Here we search among crystals. There are 12 crystals that contain oxygen to choose from. We want a minimum direct gap of 4.33 eV (within 0.20 eV). Each calculation uses SIESTA with revPBE+D3(BJ) and covers one candidate. Before these calculations, each structure was relaxed with PBEsol. Below is the known mean atomic mass of each candidate.

\begin{tabular}{lrr}
\hline
candidate & structure & mean atomic mass (u) \\
\hline
MgZn4Cd3O8 & P3m1 & 46.9 \\
MgGeO3 & C2/m & 29.0 \\
SiO2 & P6\_3/mmc & 20.0 \\
LaGaO3 & R-3c & 51.3 \\
LiAlO2 & P4\_12\_12 & 16.5 \\
Bi4PIO4 & C2/m & 105.8 \\
Si3CO8 & Cmmm & 18.7 \\
Si2GeO6 & C222 & 25.0 \\
ZnAl2O4 & spinel & 26.2 \\
Ge3CO8 & Cmmm & 29.8 \\
SiGeO4 & P2\_1 & 27.5 \\
Mg4ZnO5 & I4/mmm & 24.3 \\
\hline
\end{tabular}

For crystals that contain oxygen, past results show a trend. When the mean atomic mass is higher, the minimum direct gap is mostly smaller. We let this guide the search. We start with LiAlO2. The result is 4.82 eV. Too high, so the next pick has a higher mean atomic mass. That is Si2GeO6, at 25.0 u, and it comes out at 4.76 eV. Since the value exceeds the target, the next candidate should have a higher mean atomic mass. This is Ge3CO8, at 29.8 u, which yields 0.68 eV. To bring the value up, the next candidate has a lower mean atomic mass: ZnAl2O4 (26.2 u). The result is 4.22 eV. This crystal meets the target, 4.33 eV, and we stop after four runs.